Which biaxial strain in the (010) plane gives TaVMoO8 (Cm) a density of 5.370 g/cm³? We accept any result within 0.009 g/cm³. To find out, we run PBEsol calculations in Quantum ESPRESSO. Only the following settings can be chosen for a run: -2.25, -1.5, -0.75 and 0 %.

We begin at 0 %. The first run gives 5.196 g/cm³. The current value is too low. Here the physics helps, since stretching a crystal usually lowers its density. The next setting is therefore -1.5 %. It gives 5.312 g/cm³.

A straight line through the two latest points crosses the target at roughly -2.25 %. So we go to -2.25 %, the nearest setting. This gives 5.372 g/cm³. This result is within the tolerance. No more runs are needed.